A maximum zone-centre phonon frequency without LO shift of 337.7 cm⁻¹, within 8.0 cm⁻¹, is sought among 9 crystals with the Heusler structure. For this purpose, the candidates are calculated individually with VASP 6.6.1 at the optB88-vdW level.

Values of volume per atom from earlier calculations are given below for all candidates.

```
candidate  volume per atom (Å³)
Ba2AuAs                   31.54
LiRh2As                   13.14
Sr2AuAs                   27.52
TaW2Mo                    16.47
TiNbAl2                   16.48
Ca2AuAs                   23.48
Al2CoNi                   11.82
Mg2AuAs                   18.88
TiNbMo2                   16.31
```

In earlier results for crystals with the Heusler structure, the volume per atom and the maximum zone-centre phonon frequency without LO shift mostly change in opposite directions. This relation, limited to crystals with the Heusler structure, served as a guide in the search. Starting with Ba2AuAs, a value of 105.3 cm⁻¹ is obtained. This result is too low, so a crystal with a smaller volume per atom is taken next: TiNbMo2, with a volume per atom of 16.31 Å³. It gives 261.3 cm⁻¹. With the result below the target, Al2CoNi is selected next for its smaller volume per atom of 11.82 Å³. This yields 336.9 cm⁻¹. This is within the tolerance of the target, 337.7 cm⁻¹, and this crystal is therefore identified as the one sought. The search ended after three runs.